**Which of the crystals of two elements comes closest to a target longitudinal speed of sound**

Among 10 crystals of two elements, which one reaches a longitudinal speed of sound of 4.80 km/s, within 0.20 km/s? Candidates are calculated one by one with r2SCAN in VASP. Below is the mean atomic mass of each candidate, which is known in advance.

| candidate | structure | mean atomic mass (u) |
|---|---|---|
| PtSi | Pnma | 111.58 |
| TiN | zinc blende | 30.94 |
| LaTe | rock salt | 133.25 |
| MgAl | P4/mmm | 25.64 |
| MgO | zinc blende | 20.15 |
| HgS | zinc blende | 116.33 |
| CaF2 | fluorite | 26.02 |
| SrIn2 | P6/mmm | 105.75 |
| WSe3 | ReO3 type | 105.19 |
| WC | rock salt | 97.93 |

The choice is guided by a trend seen in earlier results for crystals of two elements: a higher mean atomic mass mostly goes with a lower longitudinal speed of sound. I began with MgAl and got a longitudinal speed of sound of 6.99 km/s. That is too high, so a crystal with a higher mean atomic mass comes next: WC, whose mean atomic mass is 97.93 u. It gives 6.30 km/s. Since the result is above the target, I picked LaTe, with a higher mean atomic mass of 133.25 u, and got 3.73 km/s. A straight line through the last two results puts the target at a mean atomic mass of about 118.54 u. Of those left, HgS comes nearest (116.33 u), and it gives 3.24 km/s. Against expectation, HgS lands further from the target, which shows that mean atomic mass isn't the only factor. To bring the value up, WSe3 is next, as its mean atomic mass is lower (105.19 u). The result is 4.66 km/s. Close enough: this is the crystal that was wanted.